From a pool of 8 crystals of space group P3m1 that contain phosphorus, one candidate at a time is calculated with PET-MAD-S 1.6+D3(BJ) in UPET, with the goal of finding an isotopically pure lattice thermal conductivity at 300 K of 54.0 W/(m K) to within 1.0 W/(m K).

The candidates and their known values of the mean atomic mass are given in the following table.

```json
[
  {"candidate": "AlInP2", "mean atomic mass (u)": 50.9},
  {"candidate": "AlBP2", "mean atomic mass (u)": 24.9},
  {"candidate": "In6As5P", "mean atomic mass (u)": 91.2},
  {"candidate": "Al6As5P", "mean atomic mass (u)": 47.3},
  {"candidate": "GaAlP2", "mean atomic mass (u)": 39.7},
  {"candidate": "Al2BP3", "mean atomic mass (u)": 26.3},
  {"candidate": "Al2InP3", "mean atomic mass (u)": 43.6},
  {"candidate": "Ga6As5P", "mean atomic mass (u)": 68.7}
]
```

Among crystals of space group P3m1 that contain phosphorus, previous calculations show that a higher mean atomic mass generally accompanies a lower isotopically pure lattice thermal conductivity at 300 K. The selection is informed by this correlation.

We begin with Al6As5P, for which the isotopically pure lattice thermal conductivity at 300 K is 61.3 W/(m K).

The result is above the target, so Ga6As5P, with a higher mean atomic mass of 68.7 u, is calculated next and gives 30.4 W/(m K).

The last two results, joined by a straight line, point to a mean atomic mass of about 52.4 u. Among the candidates left, AlInP2 is nearest, with 50.9 u, and gives 40.0 W/(m K).

The search concludes without identifying a suitable crystal. The data gathered so far, together with the search criterion, place the required mean atomic mass in the range 47.3 u to 50.9 u, yet no candidate still awaiting calculation lies in this range. The nearest value, 61.3 W/(m K), belongs to Al6As5P.